Calculations with MACE-MPA-0 in MACE 0.3.16 were used to find which of 11 crystals that contain antimony has a density of 5.784 g/cm³, within 0.080 g/cm³. We calculated one candidate at a time.

The table below gives the known mean atomic mass for each candidate.

```
candidate   structure  mean atomic mass (u)
AlInSb2N4        P3m1                  55.2
Ga3BiSbP           Cm                  95.1
AlInSbP         P-4m2                  73.6
Ca2GaSbO6      P4/mmm                  36.8
Zn4Bi3Sb        P-6m2                 126.3
Ca6Sb2AsN       Fm-3m                  57.3
ScAlSb2O6         R3m                  41.1
Al8Sb3P2N3       P3m1                  42.8
Ga3Sb2P          C222                  80.6
Zr4Sb4C        I4/mmm                  96.0
AlGa2BSb4          Cm                  83.0
```

The search is guided by a trend seen in earlier results for crystals that contain antimony. In these, a higher mean atomic mass is mostly accompanied by a higher density. AlInSb2N4 was calculated first and gave a density of 5.540 g/cm³. With the result below the target, we turned to Ca6Sb2AsN, whose mean atomic mass of 57.3 u is higher. It yielded 3.492 g/cm³. Ca6Sb2AsN did not follow the rule of thumb, since its result lay further from the target. The mean atomic mass is thus only a partial guide. To raise the result, the next candidate needed a higher mean atomic mass. Ga3BiSbP, with 95.1 u, gave 5.806 g/cm³. It is therefore the crystal that was looked for. The search required three runs.